This search looked for the biaxial strain in its plane at which MoSeS (single layer) had a film height of 3.408 Å, within 0.008 Å. All runs used PBEsol in VASP 6.6.1. Calculations were possible only at -3, -1.5, 0, +1.5 and +3 %, so the search was restricted to these settings.

Starting at +1.5 %, the calculation returned 3.327 Å. This came out too low, but one run alone did not show the direction, so a second run followed at 0 %, giving 3.366 Å. Drawing a straight line through the last two results gave about -1.6 % for the target. The run at -1.5 %, the nearest possible setting, gave 3.408 Å. That result was close enough to 3.408 Å, so the search stopped after three runs.

All runs made so far are collected in the following table in the order they were carried out.

```
strain (%)	height (Å)
1.5	3.327
0	3.366
-1.5	3.408
```